Locating a target formation energy within crystals that contain magnesium

Among 12 crystals that contain magnesium, a crystal with a formation energy of -2.193 eV/atom (tolerance 0.100 eV/atom) is sought. Each candidate is calculated separately with MACE-MPA-0 in MACE.

The volume per atom of each candidate, known from earlier calculations, is listed below.

```
candidate     structure  volume per atom (Å³)
BaLi2MgAs2O8        P-3                  12.5
Mg2ZnO3            Immm                   9.8
Mg4Se3S             R3m                  26.2
MgZnHgO3           P3m1                  14.1
MgZrAl2O6           R32                   9.7
MgHg2Te3           P3m1                  36.3
MgSnCS              R3m                  20.8
MgGa6Co6         P6/mmm                  13.2
Sr3MgNb2O9        P-3m1                  13.3
Mg2CdP2           P-4m2                  20.0
LaMgPO             R-3m                  19.6
Mg4InSb            R-3m                  26.4
```

Among crystals that contain magnesium, a larger volume per atom has mostly gone with a higher formation energy in earlier results. The next candidate is chosen on this basis.

Run 1, MgHg2Te3: -0.419 eV/atom.

To lower the result, Mg4Se3S is chosen, whose volume per atom is smaller (26.2 Å³). Its value is -1.293 eV/atom.

Linear estimate: target at volume per atom ≈ 15.8 Å³. Nearest remaining candidate: MgZnHgO3, volume per atom 14.1 Å³. Result: -1.501 eV/atom.

The value is too high. MgZrAl2O6, with its smaller volume per atom of 9.7 Å³, is calculated next and yields -3.081 eV/atom.

The two most recent results, on a straight line, reach the target at a volume per atom of approximately 12.2 Å³. Calculated next: BaLi2MgAs2O8 (12.5 Å³), with -2.204 eV/atom.

This is the crystal that was looked for. No further candidates are examined.